Calculations with PBEsol in VASP are used to find, among 12 crystals that contain silicon, a crystal with a mean nearest-neighbour distance of 2.70 Å, within 0.03 Å. The candidates are treated one at a time.

For all candidates, the mean atomic mass is known in advance and is given below.

| candidate | structure | mean atomic mass (u) |
|---|---|---|
| Si2PbN4 | Pm | 45.6 |
| Pd5Pt3Si8 | Pm | 83.9 |
| HfCoNiSi2 | P4_2/mmc | 70.5 |
| CdSiAs2 | I-42d | 72.6 |
| TiMoSi2 | Imm2 | 50.0 |
| Si14GeSn | R3 | 36.5 |
| Si5Ge4Sn | R3m | 55.0 |
| SiSn | wurtzite | 73.4 |
| TiSi2 | fluorite | 34.7 |
| VW3Si4Ge4 | Imm2 | 83.8 |
| TaMnSi2Pb2 | C2/m | 117.7 |
| ScGaSi2O7 | C2 | 25.7 |

In selecting candidates, use is made of the observation, based on earlier results for crystals that contain silicon, that a higher mean atomic mass is mostly associated with a larger mean nearest-neighbour distance.

The first candidate is TiSi2, with a mean nearest-neighbour distance of 2.54 Å.

The result is below the target, which points to a crystal with a higher mean atomic mass. For TiMoSi2, with a mean atomic mass of 50.0 u, the value obtained is 2.56 Å.

This value is too low, so a crystal with a higher mean atomic mass is considered next: HfCoNiSi2, whose mean atomic mass is 70.5 u. It gives 2.36 Å.

With HfCoNiSi2, the result diverged from the target in spite of the rule of thumb, which suggests that more than the mean atomic mass is involved. Since the result falls short of the target, the next candidate is chosen with a higher mean atomic mass. This is Pd5Pt3Si8, with a mean atomic mass of 83.9 u, and its calculation yields 2.43 Å.

To raise the result, a candidate with a higher mean atomic mass is selected, namely TaMnSi2Pb2 (117.7 u). It yields 2.70 Å.

As this value is within the tolerance of the target, the search is concluded, and this crystal is the one sought.